Finding a wanted mean nearest-neighbour distance among crystals that contain bromine

Among 12 crystals that contain bromine, we look for a mean nearest-neighbour distance of 1.398 Å, with a tolerance of 0.040 Å. The mean nearest-neighbour distance is calculated with r2SCAN+D3(BJ) in VASP, one crystal after another.

The known mean atomic mass of each candidate is given in the following table.

<table>
<tr><th>candidate</th><th>structure</th><th>mean atomic mass (u)</th></tr>
<tr><td>RbKSeBr3Cl3</td><td>R3m</td><td>61.07</td></tr>
<tr><td>Ag2IBr</td><td>P6_3mc</td><td>105.64</td></tr>
<tr><td>GeBr4</td><td>P2_1/c</td><td>78.45</td></tr>
<tr><td>Cd3Br4Cl2</td><td>P-1</td><td>80.86</td></tr>
<tr><td>BiBr</td><td>C2/m</td><td>144.44</td></tr>
<tr><td>W2As2IBr</td><td>Pm</td><td>120.72</td></tr>
<tr><td>HBr</td><td>I4mm</td><td>40.46</td></tr>
<tr><td>CsBr</td><td>P6_3/mmc</td><td>106.41</td></tr>
<tr><td>MgZnBrN</td><td>R3m</td><td>45.90</td></tr>
<tr><td>SrPbBr4</td><td>P4/nmm</td><td>102.41</td></tr>
<tr><td>Bi2BrClO2</td><td>P4mm</td><td>94.22</td></tr>
<tr><td>BeBrCl</td><td>Ima2</td><td>41.46</td></tr>
</table>

Earlier work on crystals that contain bromine shows that their mean nearest-neighbour distances mostly grow with their mean atomic masses, so the mean atomic mass of a candidate is a fair guide to its mean nearest-neighbour distance.

1. The search begins with Ag2IBr. Its calculated mean nearest-neighbour distance is 2.778 Å.
2. The result is above the target. Next is HBr, with a lower mean atomic mass of 40.46 u, which gives 1.426 Å.

That meets the target: HBr, with 1.426 Å, found after two runs.